## How the biaxial strain in the (001) plane is chosen to give GeC (zinc blende) a wanted mean nearest-neighbour distance

In this example, the biaxial strain in the (001) plane is sought at which the mean nearest-neighbour distance of GeC (zinc blende) reaches 1.972 Å, within 0.002 Å. The question is answered by calculations with r2SCAN in GPAW. The choice of settings is limited, since a run can be set up only at -2, -1, 0, +1 and +2 %.

First, the calculation is run at 0 %, giving 1.980 Å.

A value that is too high has been obtained. As stretching a crystal usually moves its atoms apart, the next run is made at -2 %. This run yields 1.963 Å.

By a linear estimate through the last two points, about -0.9 % would be needed. The run is therefore made at -1 %, the nearest available setting, and gives 1.972 Å.

The difference from the target, 1.972 Å, is now within the tolerance, so the search can be ended.

For reference, every run made so far is given below, in order.

```
strain (%)	mean nearest-neighbour distance (Å)
0	1.980
-2	1.963
-1	1.972
```